The pressure at which the lattice parameter c of Hf3P2Se2S (Amm2) reaches 7.268 Å, within 0.004 Å, was sought by calculations at the PET-OMat-S level with UPET. Only the settings 0, 1.5, 3, 4.5 and 6 GPa can be used for the runs.

At 6 GPa, a value of 7.205 Å was obtained in the first run. So far the result is too low. It is known that pressure usually shortens the lattice parameters. Accordingly, 3 GPa is chosen as the next setting, and 7.245 Å is obtained.

The last two results, joined by a straight line, place the target at about 1.3 GPa. At 1.5 GPa, the nearest setting available, 7.268 Å was obtained. The tolerance is met, and the search is concluded with three runs in total.